**Which of the crystals of space group P-3m1 that contain phosphorus has the wanted maximum zone-centre phonon frequency without LO shift**

I looked for a maximum zone-centre phonon frequency without LO shift of 335.31 cm⁻¹, within 9.00 cm⁻¹, among 15 crystals of space group P-3m1 that contain phosphorus. Each candidate was calculated in turn, using PET-OMat-S in UPET 0.3.1.

From earlier calculations, the candidates have the following bulk moduli.

| candidate | bulk modulus (GPa) |
|---|---|
| Zr2PC | 160.9 |
| CrNiP2 | 159.5 |
| VMnP2 | 145.7 |
| BaSnP2O8 | 68.4 |
| Mg3P2 | 61.7 |
| MnMoP2 | 164.6 |
| AlSb2P3 | 82.0 |
| BaCd2P2 | 49.7 |
| NiWP2 | 185.2 |
| NbMnP2 | 139.4 |
| BaSrIn4P4 | 48.4 |
| MnCrP2 | 152.8 |
| TiMnP2 | 125.4 |
| VCrP2 | 176.5 |
| Ta2NbP3 | 175.8 |

The choice follows a trend seen for crystals of space group P-3m1 that contain phosphorus: where the bulk modulus is higher, the maximum zone-centre phonon frequency without LO shift is mostly higher too.

The first run was for BaCd2P2. It gave a maximum zone-centre phonon frequency without LO shift of 244.62 cm⁻¹. The value was too low, so the next candidate needed a higher bulk modulus. BaSnP2O8 has 68.4 GPa. Its result was 1136.74 cm⁻¹. That is too high, so I picked a crystal with a lower bulk modulus: Mg3P2, at 61.7 GPa. It gave 331.27 cm⁻¹. The answer is Mg3P2, with 331.27 cm⁻¹. I needed three runs in total.